## Finding the thickness of a film with (110) faces that gives BP (zinc blende) the wanted band gap

This part looks for the thickness of a film with (110) faces that gives BP (zinc blende) a band gap of 0.39 eV, within 0.01 eV. All runs use PBEsol+D3 in GPAW. We took structures that had already been relaxed with PBEsol. The workflow supports runs at 6.4, 9.6, 12.8 and 16 Å and at no other settings.

At 6.4 Å, the first run gives 0.53 eV.

A first run at the outermost setting gave a value that was too high. The only way to go from there is toward the other end, so we tried 9.6 Å next and got 0.39 eV. This is close enough to the target of 0.39 eV, and the search ends after two runs.